The search covers 13 crystals that contain gallium. The goal is a formation energy of −1.0995 eV/atom, within 0.0400 eV/atom. Each candidate is calculated in turn with PBE in SIESTA.

For each candidate, the volume per atom is already known from earlier calculations. The values follow.

```
candidate	volume per atom (Å³)
GaSb3As4 (R3m)	34.55
ScGaN2 (P4/mmm)	10.92
Sc2GaPt8Sb (R3m)	18.01
Al2Ga4SbN5 (P3m1)	14.27
Ga5Sb2As2P (R3m)	26.00
YGaN2 (R-3m)	12.36
Ga4In4As5P3 (P3m1)	26.00
AlGa4SbAs4 (R3m)	25.28
ZrHf5Ga2N2 (Cm)	16.77
Al4Ga2As5P (P3m1)	23.57
Ga2NiPt (P4/mmm)	14.07
Ga4Ge3 (C2/m)	20.56
Al4Ga3As6P (Cm)	23.50
```

In crystals that contain gallium, volume per atom and formation energy mostly rise together, according to earlier results. So a larger volume per atom points to a higher formation energy. This guides the choice.

The search starts with Al4Ga2As5P, whose formation energy is −0.4652 eV/atom.

The result lies above the target. Next is YGaN2, with a smaller volume per atom of 12.36 Å³. It gives −0.9847 eV/atom.

This is above the target. A candidate with a smaller volume per atom is needed, and ScGaN2 (10.92 Å³) is chosen. It gives −1.0766 eV/atom.

This crystal matches the target. The search ends after three runs.